## Searching crystals that contain nitrogen for a target estimated Vickers hardness

Task: find which of 13 crystals that contain nitrogen has an estimated Vickers hardness of 4.06 GPa within 1.00 GPa, calculating the estimated Vickers hardness with PBEsol in the unnamed code for one candidate at a time.

Known formation energies of the candidates, from earlier calculations:

```json
[
  {"candidate": "Al3GaIn2N6 (P3m1)", "formation energy (eV/atom)": -0.738},
  {"candidate": "Al5AsP3N (Imm2)", "formation energy (eV/atom)": -0.568},
  {"candidate": "Ga3In2N5 (C2)", "formation energy (eV/atom)": -0.319},
  {"candidate": "AlGa5As3PN2 (Pm)", "formation energy (eV/atom)": -0.198},
  {"candidate": "AlB5N6 (P3m1)", "formation energy (eV/atom)": -1.129},
  {"candidate": "Sn3N4 (P6_3/m)", "formation energy (eV/atom)": 0.224},
  {"candidate": "GaInAsN (Pmc2_1)", "formation energy (eV/atom)": -0.155},
  {"candidate": "Ga6As5N (P31m)", "formation energy (eV/atom)": -0.275},
  {"candidate": "Si4GeSnN8 (Pm)", "formation energy (eV/atom)": -0.737},
  {"candidate": "B4PN3 (P-43m)", "formation energy (eV/atom)": -0.634},
  {"candidate": "Ge5SnN8 (Pm)", "formation energy (eV/atom)": -0.055},
  {"candidate": "AlGa2AsN2 (Imm2)", "formation energy (eV/atom)": -0.443},
  {"candidate": "Ga5AsP3N (R3m)", "formation energy (eV/atom)": -0.257}
]
```

For crystals that contain nitrogen, earlier results link a higher formation energy mostly to a lower estimated Vickers hardness. The next candidate is picked accordingly.

For GaInAsN, tried first, the estimated Vickers hardness comes out at 6.26 GPa. Above the target, so a higher formation energy is needed: Ge5SnN8, at -0.055 eV/atom, gives 9.80 GPa. The rule of thumb fails for Ge5SnN8: its result is further from the target. Formation energy does not settle it, so the search continues. To come down, the search turns to a higher formation energy: Sn3N4 (formation energy 0.224 eV/atom) yields 4.74 GPa. Sn3N4 meets the target with 4.74 GPa, after three runs.